The aim is to identify which of 11 crystals of space group R-3m has a minimum direct gap of 4.24 eV, to within 0.10 eV. The minimum direct gap is calculated with WC in GPAW 26.7.0, one candidate at a time. The crystal structures used in these calculations had previously been relaxed with PBEsol. For all candidates, the mean atomic mass is known in advance and is given below.

| candidate | mean atomic mass (u) |
|---|---|
| MgZnO2 | 30.42 |
| BaMgC2O6 | 28.17 |
| Zn2Al3GaO8 | 29.24 |
| Ba2PCl | 85.27 |
| NaBiS2 | 74.02 |
| BaZnC2O6 | 32.27 |
| SnPbTe2 | 145.28 |
| RbYO2 | 51.59 |
| Ba2PI | 108.13 |
| LaCuO2 | 58.61 |
| LiGaO2 | 27.17 |

The choice of candidates draws on earlier results for crystals of space group R-3m, which indicate that a higher mean atomic mass mostly goes together with a smaller minimum direct gap.

The search begins with Zn2Al3GaO8, for which the calculation gives 3.54 eV. To raise the result, a candidate with a lower mean atomic mass is selected, namely LiGaO2 (27.17 u). It yields 4.17 eV. LiGaO2 meets the target with 4.17 eV, after two runs.